The task is to find, among 16 crystals that contain tin, one whose minimum direct gap is 2.057 eV within 0.200 eV. The minimum direct gap comes from G0W0@r2SCAN calculations in VASP, run for one candidate at a time. All geometries come from an earlier relaxation with r2SCAN. The mean atomic mass is already known for every candidate and is listed below.

```
candidate    structure  mean atomic mass (u)
Ca3HfSnO7         I4mm                 44.12
Li8GeSnO8         Amm2                 20.83
GaSnBO4           Pnma                 37.61
PtSnS4            Imma                 73.67
SiSn       zinc blende                 73.40
Ba3HfSnO7         I4mm                 68.43
Si4Sn             C2/m                 46.21
Ba2TiSnO6        Fm-3m                 53.72
Sr3HfSnO7         I4mm                 56.00
SnO2             Fd-3m                 50.24
SrCaSn2O6       P4/mmm                 46.11
PtSnSe4           Imma                104.95
Hf3SnO8           Cmmm                 65.18
Si3SnO8           Cmmm                 27.58
Ba2ZrSnO6        Fm-3m                 58.06
Si2GeSnO8           Pm                 31.29
```

Among crystals that contain tin, a higher mean atomic mass has mostly gone with a smaller minimum direct gap in earlier results, so the next candidate is chosen accordingly. The search begins with Ba3HfSnO7, which gives 4.970 eV. The result is above the target, so I moved to a crystal with a higher mean atomic mass, namely PtSnSe4 at 104.95 u. It gives 1.083 eV. The last result lies below the target. Going to a lower mean atomic mass, the choice is PtSnS4 with 73.67 u, giving 2.000 eV. That result is within the tolerance of the target, so this is the crystal the search was after.